Finding the biaxial strain in the (001) plane that gives ThSn3 (Cu3Au type) a wanted mean nearest-neighbour distance

Here we search for the biaxial strain in the (001) plane that gives ThSn3 (Cu3Au type) a mean nearest-neighbour distance of 3.283 Å, within 0.005 Å, using rSCAN in VASP 6.6.1. Only the settings -3, -2, -1 and 0 % are available for runs.

The search begins at 0 %, which gives 3.353 Å. The value is too high. Since stretching a crystal usually moves its atoms apart, the next setting to try is −2 %, which gives 3.286 Å. The result is within the tolerance, so no more runs are needed. The search took two runs.